**Films with (10-10) faces selected by their work function**

The aim is to find, among 12 films with (10-10) faces, a crystal with a work function of 4.74 eV, allowing 0.10 eV. Calculations with r2SCAN in VASP are done for one candidate after another.

Earlier calculations give the mean nearest-neighbour distance of each candidate, as listed in the following table.

| candidate | crystal structure | film | mean nearest-neighbour distance (Å) |
|---|---|---|---|
| Nb6C5N(10-10) | P-31m | 4.6 Å | 2.0635 |
| TiMoC2(10-10) | R-3m | 4.4 Å | 1.9837 |
| TiMoN2(10-10) | P-3m1 | 7.4 Å | 2.0718 |
| HfReSi(10-10) | P-62m | 12.0 Å | 2.5583 |
| Pb(10-10) | hcp | 9.0 Å | 3.3677 |
| NbN(10-10) | NiAs type | 10.2 Å | 2.1696 |
| AlP(10-10) | NiAs type | 15.5 Å | 2.4852 |
| Sr(10-10) | hcp | 10.8 Å | 4.2224 |
| LiC6(10-10) | P6/mmm | 3.7 Å | 1.4639 |
| NiSe(10-10) | NiAs type | 12.7 Å | 2.4523 |
| Na3P(10-10) | P6_3/mmc | 17.1 Å | 2.7768 |
| LaInPt(10-10) | P-62m | 13.2 Å | 2.9001 |

The choice of candidates is guided by earlier results for films with (10-10) faces, in which a larger mean nearest-neighbour distance usually came with a smaller work function. The first candidate is TiMoN2(10-10), and its work function comes out as 4.28 eV. This is too low, so a crystal with a smaller mean nearest-neighbour distance is chosen next: TiMoC2(10-10), with a mean nearest-neighbour distance of 1.9837 Å. It gives 4.39 eV. That falls short of the target, which points to a smaller mean nearest-neighbour distance. The next candidate is LiC6(10-10) (1.4639 Å), and it yields 6.39 eV. After three runs, the search closes without finding the crystal it was looking for. Judging from the results and the guiding rule, that crystal should have a mean nearest-neighbour distance somewhere between 1.4639 Å and 1.9837 Å, yet no remaining candidate lies in this interval. The nearest value obtained was 4.39 eV, for TiMoC2(10-10).